The question was at which biaxial strain in the (100) plane the in-plane stress of ZrTiSe4 (P2/m) reached 0.6 GPa, within 0.1 GPa. We answered it with PBE+D3(BJ) calculations in VASP 6.6.1. The available settings were -1, -0.5, +0.5 and +1 %. No others could be used.

At -1 %, the first run gave -1.3 GPa. We had a value that was too low. The physics was clear: more stretching needs more tensile stress. So -0.5 % came next. Its result was -0.6 GPa.

The linear estimate from the last two runs was about +0.36 %. The nearest setting we could use was +0.5 %. There the value was 0.6 GPa. That met the tolerance. The search was over after three runs.